# The biaxial strain in the (0001) plane at which NaNbN2 (R-3m) reaches a target density

At which biaxial strain in the (0001) plane does the density of NaNbN2 (R-3m) reach 4.833 g/cm³, within 0.010 g/cm³? This is answered by calculations with PET-MAD-S 1.6 in UPET. Calculations are available only at the following settings: 0, +1, +2 and +3 %.

Run 1 is made at 0 %. It gives 5.028 g/cm³. Because stretching a crystal usually lowers its density, a result that is too high tells us which side to search next. The protocol takes +1 % and obtains 4.950 g/cm³.

The last step went the right way but not far enough, so the next run is at +2 %, further on. It gives 4.873 g/cm³. Since the last step fell short, the search continues in the same direction to +3 %, which gives 4.799 g/cm³. The search ends without a match. Between +2 % and +3 % there is no further setting, and the target of 4.833 g/cm³ lies between their results. Neither is close enough. The nearer result belongs to +3 %, namely 4.799 g/cm³. Interpolating linearly, the target would be reached at about +2.5 %.